The question was at which shear strain between [010] and [100] the mean nearest-neighbour distance of Ti2NbVSi8 (C222) reaches 2.498 Å, to within 0.001 Å. I've tried to answer it with PBEsol calculations in VASP. We can run at 0, +2.25, +4.5 and +6.75 %, but not at anything in between or beyond those.

The first run, at 0 %, gave 2.501 Å.

The first run used a setting at one end of the range, and its result was too high. That leaves only the settings on one side, so I tried +4.5 % next, which gave 2.495 Å.

Drawing a straight line through the last two results gives about +2.2 % for the target. The closest setting I could use was +2.25 %, and there the result was 2.498 Å.

That falls within the tolerance, so no further runs were needed.

The table below gathers all of those runs, in the order they were made.

```
strain (%)  mean nearest-neighbour distance (Å)
0                                         2.501
4.5                                       2.495
2.25                                      2.498
```